Which of these 10 crystals of space group Cm reaches a band gap of 0.7 eV, to within 0.1 eV? To find out, we run r2SCAN+D4 calculations in VASP, one crystal after another. The structures used here were relaxed beforehand with r2SCAN+D3(BJ).

For every candidate the mean atomic mass is known in advance, as shown here.

```
candidate     mean atomic mass (u)
GaSb3Te2SeS3                 86.54
GaInSeS                      73.89
BiSb5Te9                    131.08
AlIn7S8                      67.95
Ga2In2Te2SeS                 91.91
AlIn7Te8                    115.72
Bi2Sb4Te8Se                 133.65
Ga6Se5S                      70.44
In2SeS                       85.17
AlIn7Se8                     91.41
```

The search draws on a trend seen in earlier results for crystals of space group Cm: a higher mean atomic mass mostly comes with a smaller band gap.

To begin, we calculate In2SeS and obtain 1.5 eV. Above target. Going to a higher mean atomic mass, we calculate BiSb5Te9 (131.08 u) and get 0.4 eV. A linear estimate from the last two results points to a mean atomic mass of roughly 118.56 u. We take AlIn7Te8, at 115.72 u the nearest one left, and obtain 0.7 eV. Since the value is within the tolerance, this is the crystal the search was meant to find.